### The share of Ta replaced by W at which Ta (bcc) reaches a set bulk modulus

This section looks for the share of Ta replaced by W that gives Ta (bcc) a bulk modulus of 241.49 GPa, within 6.00 GPa. All runs use EAM in LAMMPS. Calculations are available only at 0, 25, 50, 75 and 100 %.

Run 1 is at 0 % and gives 192.43 GPa. The first run used an extreme setting. Its value was too low. Only settings on one side remain. The next run uses 25 %. It gives 218.22 GPa. A straight line through the last two runs reaches the target at about 48 %. The nearest available setting is 50 %. It gives 242.88 GPa. The result matches the target of 241.49 GPa within the tolerance. No further run is needed.